Dependence of the volume per atom of Al2GaBAs4 (Cm) on the strain along [100] under uniaxial stress and choice of a working point

We look for the strain along [100] under uniaxial stress that brings the volume per atom of Al2GaBAs4 (Cm) to 20.62 Å³ within 0.01 Å³, calculating with PBEsol in VASP. Within this protocol, a run can be made at each of 0, +0.8, +1.6 and +2.4 %, and at no setting outside this list.

A first calculation at 0 % returns 20.38 Å³. The present result is too low, and stretching a crystal usually gives it more volume. This points to +0.8 % as the next setting. There the value comes out at 20.46 Å³. A straight line through the last two runs reaches the target at about +2.40 %. The nearest available setting is +2.4 %, which gives 20.63 Å³. With this the target of 20.62 Å³ is met within the tolerance, and the search is complete.